# Search for a target maximum gap near the Fermi level among point defects in crystals that contain oxygen

This record addresses the following question: which of 15 point defects in crystals that contain oxygen has a maximum gap near the Fermi level of 0.40 eV, within 0.10 eV? The maximum gap near the Fermi level is calculated for one candidate at a time with PBE in GPAW. For reference, the changes in volume per atom of the candidates, taken from earlier calculations, are as follows.

| candidate | crystal structure | defect | change in volume (%) |
|---|---|---|---|
| CaCeZr2O7 | Imma | La-doped, cell of 44 atoms | 3.484 |
| Mg3ZnO4 | C2/m | 12.5% N | 1.278 |
| YMn2O4 | C2/c | 25% Fe | -1.340 |
| SnSiO4 | C222_1 | In-doped, cell of 24 atoms | 6.353 |
| SiGeO4 | C2 | F-doped, cell of 36 atoms | 2.792 |
| Si3GeO8 | Cmmm | 12.5% N | 1.506 |
| BaSrTi2O6 | Amm2 | 16.7% N | 1.134 |
| SrWO4 | I4_1/amd | 25% V | -1.029 |
| CaV2O6 | C2/m | 16.7% Mo | 1.865 |
| SiO2 | C2 | 25% Al | 9.898 |
| Na5AuSO2 | P4/mmm | Ag-doped, cell of 36 atoms | -0.058 |
| LuAlO3 | R3m | Sn-doped, cell of 35 atoms | 0.204 |
| W3MoO12 | Amm2 | F-doped, cell of 32 atoms | -0.951 |
| MgO | rock salt | 12.5% F | 6.400 |
| KAs4ClO6 | P6/mmm | Ge-doped, cell of 36 atoms | 0.891 |

In earlier results for point defects in crystals that contain oxygen, the maximum gap near the Fermi level was mostly larger when the change in volume per atom was larger. This tendency is used to select among the candidates.

F-doped SiGeO4 is taken first. Its maximum gap near the Fermi level comes out as 3.72 eV.

As the result exceeds the target, the next candidate should have a smaller change in volume per atom. YMn2O4 with 25% Fe, with -1.340 %, yields 0.39 eV.

This value lies within the tolerance, which identifies the crystal sought. The search stops after two runs.